The question is which biaxial strain in the (001) plane gives ZnS (rock salt) a Fermi velocity of 3.66 ×10⁵ m/s, within 0.02 ×10⁵ m/s. It is answered by calculations with PBEsol, carried out in GPAW with local orbitals. Each structure had first been relaxed with r2SCAN. Calculations are available only at the following settings: -2.4, -1.6, -0.8 and 0 %.

Starting at -2.4 %, the result is 3.86 ×10⁵ m/s.
The first run was made at a setting at one end of the range, and its value was too high, so only settings on one side remain. The next run therefore uses -0.8 %, which gives 3.56 ×10⁵ m/s.
A linear estimate from the last two runs puts the target at about -1.33 %. The closest setting available is -1.6 %, and it gives 3.65 ×10⁵ m/s.
As this falls within the tolerance, the search is complete.

Below, the runs set out above are listed in full, in the order in which they were made.

```
strain (%)  mean Fermi velocity (×10⁵ m/s)
-2.4                                  3.86
-0.8                                  3.56
-1.6                                  3.65
```